Calculations with PET-OMAD-S in UPET were made, one candidate at a time, to find which of 12 crystals of space group P3m1 that contain phosphorus reached a bulk modulus of 63.3 GPa, within 1.0 GPa. The table below lists the mean nearest-neighbour distance of the candidates, as obtained in earlier calculations.

| candidate | mean nearest-neighbour distance (Å) |
|---|---|
| Al3Ga5As5P3 | 2.406 |
| Al2Pt4P3I3 | 2.465 |
| GaInSbP3 | 2.487 |
| AlGaBP3 | 2.160 |
| Mg2CdAsP | 2.653 |
| Al6SbAs4P | 2.456 |
| In6Sb4AsP | 2.705 |
| Ga2In2Sb3P | 2.589 |
| Al2SbP | 2.451 |
| Tl2Pt4P3I3 | 2.542 |
| Ga3As2P | 2.402 |
| Al2InAsP2 | 2.428 |

Among crystals of space group P3m1 that contain phosphorus, earlier results had shown that a larger mean nearest-neighbour distance was mostly accompanied by a lower bulk modulus. I used this to choose the next candidate.

Starting with Al2InAsP2, the bulk modulus was found to be 71.5 GPa.

To bring the value down, the search moved to a larger mean nearest-neighbour distance: GaInSbP3, with 2.487 Å, gave 52.5 GPa.

The last two results, joined by a straight line, pointed to a mean nearest-neighbour distance of about 2.453 Å. The nearest remaining candidate, Al2SbP with 2.451 Å, gave 62.7 GPa.

It was thus the crystal the search had aimed at, and no further candidates were examined.